You wanted to know at which biaxial strain in the (001) plane MnCoNi2 (Pmmm) has a Fermi velocity of 2.006 ×10⁵ m/s, to within 0.010 ×10⁵ m/s. I ran PBEsol in GPAW 26.7.0 at several settings to find out. For the setting itself, the options are limited to -2.4, -1.6, -0.8 and 0 %.

The first run, at 0 %, gave 2.082 ×10⁵ m/s. After the first result came back too high at an end of the range, the search could only go one way. -1.6 % was next in line and returned 1.945 ×10⁵ m/s.

The last two runs, joined by a straight line, point to roughly -0.89 %. I used -0.8 %, the closest available, and it gave 2.011 ×10⁵ m/s. That meets the target: at -0.8 %, the value is 2.011 ×10⁵ m/s. It took three runs.